We want to find the biaxial strain in the (110) plane at which ScGa3N4 (Pm-3m) has a density of 6.440 g/cm³, give or take 0.007 g/cm³. The runs use PBEsol in VASP. Only the following settings are available for runs: 0, +0.5, +1 and +1.5 %.

To begin, we calculate at +1 %. The result is 6.347 g/cm³. The current result is too low. It is known that stretching a crystal usually lowers its density, so the search continues with +0.5 %. This gives 6.395 g/cm³. A linear estimate from the last two runs suggests +0.03 %. The nearest setting on offer is 0 %, and it gives 6.442 g/cm³. The result falls within the tolerance, which completes the search.